Calculations with PBEsol in VASP 6.6.1 are used to determine the strain along the line at right angles to a shortest lattice vector under uniaxial stress at which MoSe2 (single layer) attains a band gap of 1.49 eV, to within 0.01 eV. Only the settings -1.2, 0, +1.2 and +2.4 % are open to calculation, which means that the value in question has to be located within this fixed set.

A first calculation at 0 % yields 1.58 eV. The result exceeds the target. With only one run it is not yet known which way the setting should change, so a second run follows at +2.4 %, and it yields 1.49 eV. This lies within the tolerance, and the search ends here.